Using the unnamed code at the PBEsol level, I search for the biaxial strain in the (10-10) plane that brings the strain normal to the plane of ScB2 (P6/mmm) to 0.396 %, with a tolerance of 0.040 %. I could only run calculations at -1.6, -0.8, +0.8 and +1.6 %, so the answer is restricted to these settings.

I begin at -0.8 %, where I find 0.195 %.

At this point my result was too low. It is known that a crystal that is stretched in a plane usually gets thinner across it, so the next setting I chose was -1.6 %, and it yielded 0.399 %.

This matches the target of 0.396 % within the tolerance, so I stopped the search after two runs.

An interpolation between the runs places exactly 0.396 % near -1.588 %.